Task: among 10 crystals of space group R3, find one with a band gap of 0.91 eV, within 0.10 eV. The band gap is calculated one candidate at a time with HSE06 in the unnamed plane-wave code. The crystal structures were relaxed beforehand with PBE.

Already at hand is the mean atomic mass of every candidate:

| candidate | mean atomic mass (u) |
|---|---|
| MgTi2GeO6 | 29 |
| ZnCuSn2O6 | 46 |
| Zr2FeCuO6 | 40 |
| MgZnSiGeO6 | 29 |
| AlGa5As6 | 69 |
| CoNi3O6 | 33 |
| TiMn2SnO6 | 37 |
| Ni3SO6 | 30 |
| Y3Au3SeS5 | 91 |
| VAlNi2O6 | 29 |

In earlier results on crystals of space group R3, mean atomic masses and band gaps mostly move in opposite directions: a higher mean atomic mass, a smaller band gap. That guides the choice.

Starting with VAlNi2O6 gives 1.77 eV.

Too high. A crystal with a higher mean atomic mass comes next: TiMn2SnO6, at 37 u. It gives 2.76 eV.

Against the tendency, TiMn2SnO6 landed further from the target. Clearly mean atomic mass alone does not decide. To bring the value down, the next candidate has a higher mean atomic mass: AlGa5As6 (69 u). It returns 1.14 eV.

The last result is above the target, so the search moves to a higher mean atomic mass. Y3Au3SeS5, with 91 u, gives 0.84 eV.

That matches 0.91 eV within the tolerance, so this is the crystal.